Our target is a surface energy of 1.704 J/m² for InN (zinc blende), within 0.002 J/m². We vary the thickness of a film with (110) faces and calculate each setting with PET-MAD-S 1.6+D3(BJ) in UPET. Runs are available at 3.5, 7.1, 10.6 and 14.1 Å and at no other setting, so the answer must be one of these.

At 7.1 Å, our first run yields 1.676 J/m².

The value lies below the target. A single run gives no direction, so we add a second run at 10.6 Å, which gives 1.699 J/m².

We are moving toward the target, but too slowly. A run further on, at 14.1 Å, gives 1.704 J/m².

The result matches 1.704 J/m² within the tolerance, which ends the search.